Screening crystals that contain tungsten for a target formation energy

The aim of this search is to find which of 10 crystals that contain tungsten has a formation energy of −1.022 eV/atom, within 0.030 eV/atom. The formation energy is calculated for one candidate at a time with rev-vdW-DF2 in VASP. The candidates and their mean nearest-neighbour distances, as known from earlier calculations, are summarised below.

| candidate | structure | mean nearest-neighbour distance (Å) |
|---|---|---|
| NbWSe2S2 | Pm | 2.49 |
| TaWTe2Se2 | P-6m2 | 2.67 |
| WMoTeSe3 | P3m1 | 2.58 |
| TaW3S8 | Imm2 | 2.42 |
| WSn2S6 | P-3m1 | 2.53 |
| Nb2WMoTe8 | Pmm2 | 2.75 |
| WMoTe4 | P-6m2 | 2.73 |
| ZrWSnS6 | P3m1 | 2.52 |
| WSnTe3Se | P3m1 | 2.82 |
| WSnSe2S2 | P-6m2 | 2.58 |

Within crystals that contain tungsten, earlier results suggest that the formation energy is mostly higher where the mean nearest-neighbour distance is larger. The candidates are chosen with this in mind.

The search started from WSn2S6, for which the calculated formation energy is −0.485 eV/atom. The last result is too high, so a crystal with a smaller mean nearest-neighbour distance was taken next: TaW3S8, with a mean nearest-neighbour distance of 2.42 Å. It gave −1.019 eV/atom. The result matches the target of −1.022 eV/atom, so this is the crystal that was looked for.